Which of 8 crystals that contain boron has a shear modulus of 24.29 GPa, within 3.00 GPa? The shear modulus is calculated with rVV10 in the unnamed code, one candidate at a time.

Earlier calculations give the formation energy of all candidates. They are collected in the following table.

```
candidate    structure  formation energy (eV/atom)
B6PN5              R32                       -0.85
B3AsN2        P6_3/mmc                        0.43
BP         zinc blende                       -0.43
BP            P6_3/mmc                       -0.07
B3P2N             Cmcm                       -0.34
AgBP2S6             C2                       -0.20
B6AsN5             R32                       -0.69
BN                 R3m                       -1.32
```

Among crystals that contain boron, earlier results indicate that a higher formation energy mostly goes with a lower shear modulus. The choice of candidates was guided by this.

Starting with B6PN5, a shear modulus of 70.56 GPa is obtained. This is too high, so a crystal with a higher formation energy is taken next: AgBP2S6, with -0.20 eV/atom. It gives 10.20 GPa. By the linear estimate, the formation energy should be about -0.35 eV/atom. Nearest among the remaining crystals: B3P2N, -0.34 eV/atom, giving 53.56 GPa. No untried candidate lies between -0.34 eV/atom and -0.20 eV/atom in formation energy, which is the range indicated for the wanted crystal by the results and the search rule. The search was therefore stopped after three runs. Closest value recorded: 10.20 GPa, for AgBP2S6.